**Screening crystals that contain oxygen by Debye temperature**

The question was which of 9 crystals that contain oxygen has a Debye temperature of 308.5 K, within 10.0 K. I calculated the Debye temperature one candidate at a time with MACE-MPA-0 in MACE.

For each candidate, the volume per atom is known from previous calculations:

| candidate | structure | volume per atom (Å³) |
|---|---|---|
| ScFeAu2O4 | P-3m1 | 13.62 |
| MgBeO2 | Cm | 9.51 |
| Zn2CuO3 | P6_3mc | 12.22 |
| MgZn6CdO8 | Cm | 12.88 |
| Y4Hf2TiSnO14 | C2/m | 12.90 |
| Sr2ZrOsO6 | P4/mmm | 13.76 |
| LiScO2 | P-6m2 | 11.77 |
| BaCo2SbAsO8 | R3 | 14.90 |
| Si2GeSn3O12 | P2 | 14.97 |

Earlier results for crystals that contain oxygen show that those with a larger volume per atom mostly have a lower Debye temperature, so I used that to guide the choice. Si2GeSn3O12 came first and gave 289.8 K. The value was below the target. Going to a smaller volume per atom meant BaCo2SbAsO8, at 14.90 Å³, which gave 316.6 K. This one fits, and the search ended after two runs.